Search for the pressure at which LaSc2BiO6 (P3m1) reaches a target volume per atom

This section describes a search for the pressure that brings the volume per atom of LaSc2BiO6 (P3m1) to 13.4 Å³, with a tolerance of 0.1 Å³. All runs use PBE in VASP. The available settings are limited to 0, 2.5, 5 and 7.5 GPa, and no runs are possible at other values.

The initial setting is 0 GPa, for which the calculation gives 14.0 Å³. The value obtained so far is too high. Since pressure lowers the volume per atom, the next run is made with 2.5 GPa, which gives 13.7 Å³. A straight line through the last two runs reaches the target at about 5.0 GPa. The nearest available setting, 5 GPa, is used next and gives 13.4 Å³. This result is accepted as within the tolerance, and the search is concluded.

The runs described in this section are collected below in the sequence in which they were made.

```
pressure (GPa)  volume per atom (Å³)
0                               14.0
2.5                             13.7
5                               13.4
```